## The mean nearest-neighbour distance of B2PN (P3m1) as a function of biaxial strain in the (11-20) plane

We look for the biaxial strain in the (11-20) plane that brings the mean nearest-neighbour distance of B2PN (P3m1) to 1.7037 Å, to within 0.0010 Å, calculating with PET-MAD-S 1.6 in UPET. Calculations were possible only at -1, 0, +1 and +2 %.

The search begins at 0 %, with a result of 1.6961 Å. The value so far is too low. Since stretching a crystal usually moves its atoms apart, the next setting should lie on the side that corrects this, so we try +1 %, which gives 1.7004 Å.

The straight line through the last two points meets the target at roughly +1.8 %. At +2 %, the closest available setting, the result is 1.7037 Å. That is close enough to the target of 1.7037 Å, and the search stops after three runs.

The table below lists all the runs described above, in the order in which they were made.

| strain (%) | mean nearest-neighbour distance (Å) |
|---|---|
| 0 | 1.6961 |
| 1 | 1.7004 |
| 2 | 1.7037 |